Goal of this search: a mean nearest-neighbour distance of 2.7236 Å for CaMgAsI (Pmm2), with a tolerance of 0.0006 Å. The setting varied is biaxial strain in the (001) plane. Calculations use PBEsol in GPAW. We may pick from 0, +0.5, +1 and +1.5 %. No other setting can be run.

The first run, at 0 %, gives 2.7199 Å.
Our value is too low. Because stretching a crystal usually moves its atoms apart, the search moves toward +1 %. That run gives 2.7275 Å.
A straight line through the last two runs reaches the target near +0.49 %. The closest available setting is +0.5 %. It gives 2.7237 Å.
This is within the tolerance. The search ends.

Here are the runs, in the order in which they were carried out.

```
strain (%),mean nearest-neighbour distance (Å)
0,2.7199
1,2.7275
0.5,2.7237
```